Calculations with r2SCAN+SOC in the unnamed plane-wave code were used to find the pressure at which the volume per atom of MoC (P6_3/mmc) is 10.203 Å³, within 0.020 Å³. The setting can only take the values 0, 4, 8 and 12 GPa.

A first run at 0 GPa yields 10.417 Å³. The value so far is too high. Since pressure lowers the volume per atom, the next setting to try is 8 GPa, which gives 10.195 Å³. This is on target: 10.195 Å³ at 8 GPa. Total: two runs. The exact value 10.203 Å³ lies at about 7.71 GPa, by interpolation between runs.